**Matching a set maximum zone-centre phonon frequency without LO shift within crystals that contain tin**

The target is a maximum zone-centre phonon frequency without LO shift of 871 cm⁻¹, with a tolerance of 30 cm⁻¹, among 15 crystals that contain tin. Each candidate is calculated in turn with PBE in CP2K.

Known values of mean atomic mass for all candidates are listed here.

| candidate | structure | mean atomic mass (u) |
|---|---|---|
| Si2GeSnO8 | Immm | 31 |
| SnPbSe2 | R-3m | 121 |
| Li2CuSn | Heusler | 49 |
| SnC | R-3m | 65 |
| TiSi2SnO8 | Pmmm | 29 |
| SiSn | P-3m1 | 73 |
| SnPb4Te5 | I4/mmm | 159 |
| Si4GeSn | P3m1 | 51 |
| Si2SnC | Pmm2 | 47 |
| CuAuSn2 | P-3m1 | 124 |
| SnPb2S3 | Immm | 105 |
| SiSn3O8 | R-3 | 43 |
| Si6SnPb | R3m | 62 |
| SnSiO4 | Cmmm | 35 |
| Sr2SnO4 | I4/mmm | 51 |

For crystals that contain tin, earlier results suggest that the maximum zone-centre phonon frequency without LO shift is mostly lower where the mean atomic mass is higher. Candidates are chosen with this in mind. First in line is CuAuSn2, with a maximum zone-centre phonon frequency without LO shift of 193 cm⁻¹. The result falls short of the target. Moving to a lower mean atomic mass, the next candidate is TiSi2SnO8 (29 u), which gives 856 cm⁻¹. With this result, the search has found its crystal.